Runs with HSE06 in VASP are used to find the share of N replaced by C at which Li2MnN2 (P-3m1) reaches a gap between filled and empty levels of 0.393 eV. A deviation of up to 0.030 eV is accepted. Atomic positions and cells were relaxed beforehand with r2SCAN. Calculations are available only at 0, 4.17, 6.25 and 12.5 %.

A first calculation at 4.17 % yields 0.494 eV. This value is too high. One run does not show which way to go. A second run is therefore made at 6.25 %. It gives 0.337 eV. Between 4.17 % and 6.25 % there is no further setting. Their results enclose the target of 0.393 eV. Neither lies within the tolerance. 6.25 % is closest, with 0.337 eV. The target would be reached at about 5.5 % on a straight line.